This search looks among 11 crystals of four elements for a Debye temperature of 180.25 K within 20.00 K. Each candidate is calculated in turn with PET-MAD-S 1.6 in UPET. From earlier calculations, mean nearest-neighbour distance is already known for each candidate:

| candidate | structure | mean nearest-neighbour distance (Å) |
|---|---|---|
| Cu4GeSnTe6 | Cm | 2.587 |
| AlGaB2N4 | P3m1 | 1.649 |
| Ge4Sn4Te7Se | Cm | 2.840 |
| NbInSi2O8 | I-4m2 | 1.704 |
| Al2Ga2SbAs3 | Amm2 | 2.486 |
| NaLiV2O4 | P-3m1 | 2.036 |
| MgCdGe2P4 | I-4 | 2.392 |
| Hf2TiC2N | I4mm | 2.216 |
| TaW2CN2 | P-6m2 | 2.202 |
| Al2GaAsN2 | I-4m2 | 2.024 |
| Li4La4SiGe5 | Cm | 2.741 |

Guiding the choice is a rule from earlier results for crystals of four elements: as mean nearest-neighbour distance rises, Debye temperature mostly falls. The search begins with Li4La4SiGe5, which gives 318.50 K. Since the result is above the target, Ge4Sn4Te7Se is chosen next for its larger mean nearest-neighbour distance of 2.840 Å. Its result is 175.61 K. That matches 180.25 K closely enough, so the search stops after two runs.